The question for AlGa2In2Sb5 (C222_1) is at which share of Ga replaced by B its volume per atom reaches 28.566 Å³, within 0.200 Å³. We are answering it with PBEsol calculations in VASP. The available settings are 0, 25, 50, 75 and 100 %, and nothing in between can be run.

The first run, at 25 %, gives 29.741 Å³. Since the value is too high and one run can't show the direction, we checked 50 % as well, which gives 28.510 Å³. This meets the target: 50 % gives 28.510 Å³, after two runs. An interpolation between the runs puts the setting for exactly 28.566 Å³ at about 48.9 %.